Which biaxial strain in the (0001) plane gives the wanted Fermi velocity for ZrWC2 (P-6m2)

Question: at which biaxial strain in the (0001) plane does the Fermi velocity of ZrWC2 (P-6m2) come to 2.937 ×10⁵ m/s, within 0.010 ×10⁵ m/s? I answer it with LDA calculations in ABINIT. The structures were relaxed beforehand with PBEsol. Runs are possible at -1.2, 0, +1.2 and +2.4 % only.

The first run, at 0 %, gives 3.097 ×10⁵ m/s.

Too high, direction unknown. I try +2.4 % and get 2.938 ×10⁵ m/s. That meets the target of 2.937 ×10⁵ m/s, and I end the search.